This entry looks for the thickness of a film with (10-10) faces at which Ta2C (CdI2 type) has a density of states near the Fermi level of 0.83 states/eV per atom, within 0.02 states/eV per atom. The runs use PBE in CP2K 2026.2. PBEsol was used for the preceding structure relaxation. Runs are available only at 5.4, 8, 10.7 and 13.4 Å.

Starting at 5.4 Å gives a value of 0.96 states/eV per atom.

The search began at the end of the range. That first value was too high. So the remaining settings all lie on one side. Next comes 10.7 Å, which gives 0.67 states/eV per atom.

The results at 5.4 Å and 10.7 Å bracket the target. 8 Å lies between them and is tried next. The result is 0.83 states/eV per atom.

The search ends here, after three runs. The result is within the tolerance.